## Selecting a crystal with a prescribed mean nearest-neighbour distance from crystals that contain indium

Among 10 crystals that contain indium, the aim is to find one whose mean nearest-neighbour distance equals 2.900 Å to within 0.030 Å. Candidates are calculated one after another with r2SCAN in the unnamed plane-wave code. For all candidates, the mean atomic mass is already available, as listed below.

```
candidate     structure  mean atomic mass (u)
In2ICl           P4/mmm                 98.00
AlIn3AsN3          P3m1                 61.05
InAg               P2/m                111.34
GaIn3N4            P3m1                 58.78
Ti3In        Cu3Au type                 64.61
Al2GaIn3N6         P31m                 46.02
Ga2In2SbAs3         R3m                 89.45
Al3InAs4          I-42m                 61.93
InAlN2           P4/mmm                 42.45
GaIn3Sb4          P-43m                112.65
```

The choice of candidates is guided by earlier results for crystals that contain indium, in which a higher mean atomic mass mostly coincides with a larger mean nearest-neighbour distance.

For AlIn3AsN3, the first candidate, the calculation gives 2.123 Å. To raise the value, the next candidate is InAg, with a higher mean atomic mass of 111.34 u. Its result is 2.913 Å. This crystal fulfils the condition, which concludes the search.